This record follows a search through 11 crystals that contain iron for a maximum zone-centre phonon frequency without LO shift of 311.3 cm⁻¹, within 20.0 cm⁻¹. Each candidate is calculated in turn with PET-OMat-S, using UPET.

The table below lists the mean nearest-neighbour distance of each candidate, taken from earlier calculations.

```
candidate           mean nearest-neighbour distance (Å)
Hf6FeTeS (P-6)                                     2.66
Mn2Fe3 (Fmmm)                                      2.43
Ga4FeAgSe8 (C2)                                    2.43
Al3FeNi3Ag (P4mm)                                  2.49
MnFe2Ni8Pt (Pmm2)                                  2.50
FeCo2Ni (P4mm)                                     2.47
MnFe2Ni5Pt2 (P4mm)                                 2.53
Fe6CoGe (P4/mmm)                                   2.46
SrHfFe2O6 (R32)                                    2.03
MnFe2Ni5Pt4 (Pmmm)                                 2.59
MnIn2FeO6 (P-6m2)                                  2.03
```

For crystals that contain iron, earlier results suggest that a larger mean nearest-neighbour distance usually comes with a lower maximum zone-centre phonon frequency without LO shift, and the search follows this. The first candidate is MnFe2Ni8Pt, whose maximum zone-centre phonon frequency without LO shift comes out at 273.5 cm⁻¹. The value lies below the target. The next candidate, Fe6CoGe, has a smaller mean nearest-neighbour distance of 2.46 Å and yields 301.0 cm⁻¹. This is the crystal we were looking for, and the search ends here.